## Screening crystals that contain yttrium for a target bulk modulus

The question is which of 12 crystals that contain yttrium has a bulk modulus of 32.97 GPa, within 3.00 GPa. The bulk modulus is calculated one candidate at a time with PET-MAD-S 1.6 in UPET 0.3.1.

Earlier calculations provide one volume per atom per candidate. The table lists these values.

| candidate | structure | volume per atom (Å³) |
|---|---|---|
| YH2F | P4/mmm | 19.6 |
| ThY | P4/mmm | 32.1 |
| YN | zinc blende | 18.2 |
| Ca2Y2Sb2C | P-6m2 | 29.2 |
| Y4P2Se3 | P-43m | 32.0 |
| YAgS2 | R-3m | 21.5 |
| YPd2Si2 | I4/mmm | 16.9 |
| Y2Zn8InAg | Pmmm | 17.8 |
| KYCdAs2 | Cmc2_1 | 26.9 |
| YGa2 | P6/mmm | 20.7 |
| Y3SiF5 | P-62m | 17.5 |
| YN | P6_3/mmc | 17.2 |

Among crystals that contain yttrium, a larger volume per atom mostly goes with a lower bulk modulus. The search uses this rule to choose the next candidate.

The first candidate is YGa2. Its bulk modulus comes out as 74.65 GPa. The value is above the target. The next candidate needs a larger volume per atom. Ca2Y2Sb2C has 29.2 Å³ and gives 50.72 GPa. The target is lower than this result. A candidate with a larger volume per atom is therefore chosen. ThY, at 32.1 Å³, gives 33.07 GPa. This crystal fulfils the target of 32.97 GPa. The search is complete.